At which strain along [110] under uniaxial stress does the transverse strain of GaP (zinc blende) attain −0.22 %, within a tolerance of 0.04 %? This question is addressed by r2SCAN0 calculations in VASP. In the present work, only the settings -2, -1, +1 and +2 % were accessible to calculation.

The search starts at −2 % and returns 0.45 %. The value obtained so far is too high. Since a crystal that is stretched in one direction usually shrinks across it, the next run used −1 %, which gave 0.23 %. A linear estimate based on the last two runs places the target near +1.0 %. The closest available setting is +1 %, which yields −0.22 %. This value lies within the tolerance, and the search therefore ends after three runs.